This section looks for the number of layers that gives ZrSnS4 (P2/m) a minimum direct gap of 1.237 eV, within 0.006 eV. All runs use r2SCAN+rVV10 in VASP. Calculations are available only at 1, 2, 3 and 5 layers.

Run 1 is at 3 layers and gives 1.224 eV. This value is too low. One run does not show which way to go. A second run is therefore made at 1 layer. It gives 1.265 eV.

The runs at 1 layer and 3 layers lie on either side of the target. A run at 2 layers follows. Its result is 1.240 eV. The result matches the target of 1.237 eV within the tolerance. No further run is needed.